# Formation energy screening across crystals of space group I-42m

Among 10 crystals of space group I-42m, a crystal with a formation energy of −0.79 eV/atom ± 0.04 eV/atom is sought. Candidates are calculated one by one with HSE06 in VASP 6.6.1.

The mean nearest-neighbour distance of each candidate, known from earlier calculations, is listed below.

| candidate | mean nearest-neighbour distance (Å) |
|---|---|
| In2CdSiAs4 | 2.470 |
| In4GeBi2Te | 2.752 |
| GaCd2CuS4 | 2.369 |
| Li3VO4 | 1.806 |
| Mg2AlAgSe4 | 2.474 |
| InCd2CuS4 | 2.427 |
| LiMg2GaS4 | 2.347 |
| AlCd2AgSe4 | 2.498 |
| Zn2GaAgS4 | 2.334 |
| Li2AgPSe4 | 2.351 |

In earlier results for crystals of space group I-42m, mean nearest-neighbour distance and formation energy mostly rise together, with a larger mean nearest-neighbour distance corresponding to a higher formation energy. Candidates are chosen accordingly.

The search begins with Li2AgPSe4, for which the calculated formation energy is −0.66 eV/atom. Since the result exceeds the target, the search turns to Zn2GaAgS4, whose mean nearest-neighbour distance is smaller, at 2.334 Å. Its result is −0.78 eV/atom. With a deviation from −0.79 eV/atom inside the tolerance, this crystal is the one sought.